Target: density of Sc2Al3In2N7 (R3m) at 5.86 g/cm³ ± 0.01 g/cm³. Variable: biaxial strain in the (0001) plane. Method r2SCAN, program VASP. Runs are available only at -3, -2, -1 and 0 %.

First run at 0 % gives 5.67 g/cm³.

The result is too low, and stretching a crystal usually lowers its density. That points to −2 %, which was run next and gives 5.86 g/cm³.

The result is close enough to 5.86 g/cm³. Search ends.